Density of Ni2SnBi (P-6m2) as a function of pressure

The pressure is varied until the density of Ni2SnBi (P-6m2) equals 11.55 g/cm³ to within 0.06 g/cm³. Each run is a calculation with PBEsol in the unnamed plane-wave code. Calculations are available only at the following settings: 0, 4, 8 and 16 GPa.

An initial calculation at 0 GPa yields 10.41 g/cm³. With the value too low, the relation that pressure raises the density determines the side on which to continue. The run at 8 GPa returns 11.05 g/cm³. On a linear estimate from the last two runs, the target lies near 14.2 GPa. The closest setting available is 16 GPa, and the result there is 11.57 g/cm³. This result is within the tolerance, and the search ends after three runs.